Dependence of the minimum direct gap of In4SeS3 (P-3m1) on biaxial strain in the (0001) plane

Target: a minimum direct gap of 0.814 eV for In4SeS3 (P-3m1), to within 0.030 eV. Variable: biaxial strain in the (0001) plane. Calculations: r2SCAN+D3(BJ), VASP. Calculations are available only at -1, 0, +1 and +2 %.

Run 1: 0 %, result 1.169 eV.

Above target, direction unknown. A second run at +1 % gives 0.980 eV.

By a linear estimate from the two latest runs, the target lies at about +1.9 %. The run is made at +2 %, the nearest possible setting, and gives 0.796 eV.

This satisfies the tolerance for the target value 0.814 eV, and the search ends after three runs.